**Biaxial strain in the (001) plane and the minimum direct gap of Zn2SeS (P-4m2)**

At which biaxial strain in the (001) plane does the minimum direct gap of Zn2SeS (P-4m2) reach 2.488 eV, within 0.006 eV? Calculations with HSE06@PBE in GPAW 26.7.0 answer this. Before these calculations, the structures were relaxed with a different method, PBE. Only the settings -1, 0, +1 and +2 % are available for runs.

First, a run at 0 %. It gives 2.507 eV. This lies above the target. To learn which way to go, a second run follows at +2 %. It yields 2.404 eV. The target lies between the results at 0 % and +2 %. The next run is at +1 %, between the two. It gives 2.491 eV. This is close enough to the target of 2.488 eV. The search stops here.